Finding a crystal with a given minimum direct gap among crystals that contain germanium

We search 11 crystals that contain germanium for one with a minimum direct gap of 1.93 eV, within 0.20 eV. One candidate at a time is calculated with G0W0@r2SCAN in VASP. The structures used here are not relaxed with the same method. They were relaxed earlier with HSE06.

We already know the mean atomic mass of each candidate. These values are listed here.

```
candidate         mean atomic mass (u)
Cd4SiGeO8 (P2/m)                 48.45
Li8GeSnO8 (Amm2)                 20.83
SiGe5N8 (Pm)                     35.95
Ge2TeSe (R3m)                    87.96
Si3Ge3N8 (C2)                    29.59
MgGeO3 (R-3)                     28.99
Ge2Bi2S5 (Cm)                    80.39
SiGe (P6_3mc)                    50.36
HfGeN2O (Cc)                     59.03
Si3Ge3N8 (R3)                    29.59
ZnGeS3 (R-3)                     46.84
```

Among crystals that contain germanium, a higher mean atomic mass mostly goes with a smaller minimum direct gap, as earlier results show. We use this to choose among the candidates. The first calculation is for Si3Ge3N8 (R3) and gives 5.28 eV. This is too high, so the next candidate should have a higher mean atomic mass. We take HfGeN2O, whose mean atomic mass is 59.03 u. It gives 4.91 eV. Too high. Following the rule of thumb, we pick Ge2TeSe, with a higher mean atomic mass of 87.96 u. The result is 0.73 eV. Linear estimate from the last two results: mean atomic mass about 79.65 u. The nearest remaining candidate, Ge2Bi2S5 at 80.39 u, gives 1.06 eV. The search ends here without a match. From the results so far and the rule that guided the search, the wanted crystal should have a mean atomic mass between 59.03 u and 80.39 u. None of the untried candidates falls in that range. The closest result was that of Ge2Bi2S5, at 1.06 eV.